Here we have 12 crystals of space group P3m1 that contain sulfur. We want one whose effective electron mass is 0.04 mₑ, give or take 0.01 mₑ. The runs use WC in GPAW, one candidate at a time. The atomic positions and cells had been relaxed with PBEsol before these runs.

For each candidate, earlier calculations provide the minimum direct gap. The following table collects them.

```
candidate	minimum direct gap (eV)
Zn2HgS3	0.616
Cd2HgS3	0.313
Cd6SeS5	0.631
MgCd2S3	1.465
Mg3Cd3SeS5	1.565
Zn3Cd3SeS5	1.108
Mg2HgS3	1.005
Mg3HgTe2SeS	0.415
MgZn2S3	2.218
Be2HgS3	1.050
Pb3TeSeS	0.392
Zn2Pb2SeS3	1.440
```

For crystals of space group P3m1 that contain sulfur, earlier results link minimum direct gap and effective electron mass. Where the minimum direct gap is larger, the effective electron mass is mostly larger too. This helps us pick candidates.

Our first choice is Zn2HgS3. The calculated effective electron mass is 0.10 mₑ. This is too high. So we pick a crystal with a smaller minimum direct gap: Pb3TeSeS, with 0.392 eV. It gives 0.12 mₑ. The rule of thumb did not work for Pb3TeSeS. Its result lies further from the target. The minimum direct gap is only part of the story. We go on. To bring the value down toward the target, we try a smaller minimum direct gap. Cd2HgS3, at 0.313 eV, gives 0.04 mₑ. It is within the tolerance, so the search ends with this crystal.